Using PBEsol in Quantum ESPRESSO 7.5, we search for the biaxial strain in the (111) plane at which the density of TiN (rock salt) equals 5.386 g/cm³, give or take 0.010 g/cm³. Calculations are available only at 0, +0.8, +1.6 and +2.4 %, so the answer has to be one of these settings.

A first calculation at 0 % yields 5.529 g/cm³.

The value so far is too high. Since stretching a crystal usually lowers its density, the next setting to try is +0.8 %, which gives 5.473 g/cm³.

From a straight line through the two latest points, the target should lie at roughly +2.04 %. A run at +2.4 %, the nearest setting to this, yields 5.362 g/cm³.

The target lies between the results at +0.8 % and +2.4 %, so the next run is at +1.6 %, between the two. It gives 5.417 g/cm³.

So the search ends without a match. Between +1.6 % and +2.4 % the result passes through 5.386 g/cm³, but neither setting lands within the tolerance. The nearer is +2.4 % (5.362 g/cm³). Interpolating linearly, the target would be met at about +2.05 %.